For AlFeBi2O6 (R3), the strain along [0001] under uniaxial stress giving a uniaxial stress of 3.5 GPa, to within 0.4 GPa, was sought through a series of calculations with WC in SIESTA 5.4.2. At no setting other than -3, -1.5, +1.5 and +3 % was a run possible.

The first run, at −1.5 %, gave −2.2 GPa. The value so far was too low. Since more stretching needs more tensile stress, the next run used +1.5 %, which gave 2.5 GPa. The change was in the right direction but too small. A run further along, at +3 %, gave 4.7 GPa. +1.5 % and +3 % were neighbouring settings, and the target of 3.5 GPa lay between their results, but neither result was within the tolerance. The closer one came from +1.5 %, with 2.5 GPa. A straight line between the two results reached 3.5 GPa at about +2.2 %.